Searching among films that contain hafnium for a set value of ionisation energy

The goal is to find, among 9 films that contain hafnium, a crystal with an ionisation energy of 7.56 eV. A deviation of 0.20 eV is accepted. The ionisation energy of each candidate is computed separately with LDA in VASP. The atomic positions and cell shapes were taken from a prior r2SCAN relaxation.

For each candidate, the band gap is already available from earlier calculations. These values are collected in the following table.

```
candidate       crystal structure    film  band gap (eV)
ZrHfC2(10-10)                R-3m   3.8 Å          0.296
Hf2N2O(001)                  C2/c   4.8 Å          0.401
HfSnS4(110)                  Imma  10.3 Å          1.065
Y2HfO5(001)                  Cmcm  16.1 Å          3.139
HfSnO4(110)                I4_1md   7.3 Å          2.267
Na2HfZnO4(010)               C2/m   7.8 Å          1.549
HfNbO4(100)               P-42_1m   9.6 Å          0.434
HfO2(001)                  P2_1/c   5.2 Å          4.141
HfSiO4(110)              I4_1/amd   9.3 Å          4.367
```

For films that contain hafnium, earlier results link the band gap and the ionisation energy. Where the band gap is larger, the ionisation energy is mostly higher. This guides the selection.

1. The first candidate is Na2HfZnO4(010). Its ionisation energy comes out as 4.45 eV.
2. The target is higher than this result. A candidate with a larger band gap is therefore chosen. HfO2(001), at 4.141 eV, gives 7.46 eV.

This is the crystal that was looked for. No further candidates need to be checked.